For a set of 14 crystals that contain caesium, the task is to find one with a Debye temperature of 133 K, within 3 K. Candidates are calculated one by one with PBEsol in VASP.

Below, the table lists the mean atomic mass of each candidate, which is already known.

```json
[
  {"candidate": "CsKBr2 (P4/mmm)", "mean atomic mass (u)": 83.0},
  {"candidate": "Cs2LiGaH6 (P-3m1)", "mean atomic mass (u)": 34.9},
  {"candidate": "CsPbBr3 (cubic perovskite)", "mean atomic mass (u)": 116.0},
  {"candidate": "CsPbI3 (cubic perovskite)", "mean atomic mass (u)": 144.2},
  {"candidate": "CsCaBr3 (cubic perovskite)", "mean atomic mass (u)": 82.5},
  {"candidate": "CsRbCd2Br6 (Fm-3m)", "mean atomic mass (u)": 92.3},
  {"candidate": "CsNO3 (R3m)", "mean atomic mass (u)": 39.0},
  {"candidate": "Cs2ClF (P4/mmm)", "mean atomic mass (u)": 80.1},
  {"candidate": "Cs2S3 (Cmc2_1)", "mean atomic mass (u)": 72.4},
  {"candidate": "CsRbAgSbCl6 (F-43m)", "mean atomic mass (u)": 66.1},
  {"candidate": "CsSnI3 (cubic perovskite)", "mean atomic mass (u)": 126.5},
  {"candidate": "CsRbZrI6 (F-43m)", "mean atomic mass (u)": 119.0},
  {"candidate": "Cs2HgS (Heusler)", "mean atomic mass (u)": 124.6},
  {"candidate": "CsGeI3 (cubic perovskite)", "mean atomic mass (u)": 117.2}
]
```

The choice was guided by earlier results for crystals that contain caesium, among which those with a higher mean atomic mass mostly have a lower Debye temperature.

1. We start with Cs2ClF, which gives a Debye temperature of 147 K.
2. This is too high, so a crystal with a higher mean atomic mass is next: CsKBr2, whose mean atomic mass is 83.0 u. It gives 134 K.

This crystal meets the target within the tolerance, which ended the search after two runs.